## Ga2SbP (P-4m2): reaching a target mean nearest-neighbour distance by varying the biaxial strain in the (001) plane

The question here is at which biaxial strain in the (001) plane the mean nearest-neighbour distance of Ga2SbP (P-4m2) comes to 2.5051 Å, to within 0.0010 Å. Calculations with PBE+D3(BJ) in GPAW are used to find it. The settings open to us are limited to 0, +1, +2 and +3 %, so only these can be considered.

A first run at +1 % gives a value of 2.4845 Å. We know that stretching a crystal usually moves its atoms apart. With the current value too low, this points to +2 % as the next setting, and the run there gives 2.4944 Å. By a linear estimate through the last two runs, the target lies near +3.1 %. The run at +3 %, the nearest available setting, gives 2.5044 Å. This is within the tolerance, so the search ends here.